In this example we search 13 crystals of space group C2/m that contain nitrogen for one with a bulk modulus of 246 GPa, within 4 GPa. Each candidate's bulk modulus is calculated in turn with SevenNet-l3i5 in SevenNet. From earlier calculations we already know the volume per atom of each candidate:

| candidate | volume per atom (Å³) |
|---|---|
| Y6AlGaN8 | 13.4 |
| TiNb2N3 | 10.6 |
| Sc2AlGaInN5 | 10.9 |
| ZrHfTi2N4 | 10.8 |
| Ti7NbN8 | 9.8 |
| YSc4AlN6 | 11.6 |
| Zr2HfN3 | 12.1 |
| Y6GaInN8 | 14.0 |
| ZrTi2TaN4 | 10.5 |
| Zr7NbN8 | 12.1 |
| Hf7NbN8 | 11.6 |
| ZrTi6N7 | 10.0 |
| Hf5S2N5 | 14.5 |

Among crystals of space group C2/m that contain nitrogen, a larger volume per atom has mostly gone with a lower bulk modulus in earlier results, and this helps us decide what to try next.

The search starts with Sc2AlGaInN5, for which we obtain 200 GPa. Too low. Following the rule of thumb, we move to a smaller volume per atom and try Ti7NbN8 (9.8 Å³), which gives 298 GPa. A linear estimate from the last two results suggests a volume per atom of about 10.4 Å³. Among those left, ZrTi2TaN4 is nearest at 10.5 Å³. Its result is 271 GPa. If we draw a straight line through the last two results, the target falls at a volume per atom of roughly 11.1 Å³. The closest remaining candidate is ZrHfTi2N4 (10.8 Å³), which gives 249 GPa. That is close enough to the target of 246 GPa, so the search ends with this crystal.